Which of 10 crystals that contain tin has a density of 3.861 g/cm³, within 0.400 g/cm³? We calculate the density for one candidate at a time, with AM05 in VASP. For all candidates the mean atomic mass is known in advance. Here it is:

| candidate | mean atomic mass (u) |
|---|---|
| Au2SnBi (P-6m2) | 180.4 |
| Si3Ge4Sn (Fmm2) | 61.7 |
| BaZrTiSnO6 (P4mm) | 49.1 |
| SnS2O6 (Pa-3) | 31.0 |
| Sr2ZrSnO6 (P4/mmm) | 48.1 |
| Hf4TiSiGeSnO16 (Pmmm) | 51.6 |
| Ba2TiSnO6 (P4/mmm) | 53.7 |
| NaSnP (P6_3mc) | 57.6 |
| Au2Sn (I4/mmm) | 170.9 |
| SnC (P3m1) | 65.4 |

Earlier data on crystals that contain tin show a trend. Those with a higher mean atomic mass mostly also have a higher density. We let this trend guide the search.

1. Candidate one is Au2Sn. The calculation gives 14.750 g/cm³.
2. Too high. SnS2O6 has a lower mean atomic mass, 31.0 u. Its result is 3.550 g/cm³.

That matches the target of 3.861 g/cm³, and we stop here after two runs.